The aim is to find which of 12 crystals that contain oxygen has a density of 5.761 g/cm³, within 0.090 g/cm³. The density is calculated with r2SCAN in VASP, one candidate at a time.

Known values of the mean atomic mass for the candidates:

| candidate | structure | mean atomic mass (u) |
|---|---|---|
| ZrSiGe2O6 | Pmm2 | 36.1 |
| K2TaNbO6 | P4mm | 44.8 |
| Ba2ZnB2O6 | R-3m | 41.6 |
| ZrHfTiSiO8 | P2 | 39.5 |
| La4Hf3TiO14 | R-3m | 62.0 |
| Sr2TiSnO6 | I4/m | 43.8 |
| LaAl2FeO6 | P4/mmm | 34.5 |
| Sr2HfPbO6 | P4/mmm | 65.7 |
| ZrHfO4 | I4_1/amd | 55.6 |
| LaYSc2O6 | P4/mmm | 41.4 |
| BaNaHfNbO6 | F-43m | 52.8 |
| LaTeO | Cmce | 94.2 |

In crystals that contain oxygen, earlier results link a higher mean atomic mass mostly to a higher density. This trend guides which candidate comes next. First, Sr2HfPbO6 is calculated: 7.489 g/cm³. The result is too high. Next is ZrHfTiSiO8, whose mean atomic mass is lower (39.5 u), giving 5.496 g/cm³. A straight line through the last two points meets the target at a mean atomic mass of about 43.0 u, so Sr2TiSnO6 (43.8 u) is next. It gives 5.755 g/cm³. This crystal satisfies the target within tolerance and is the one sought.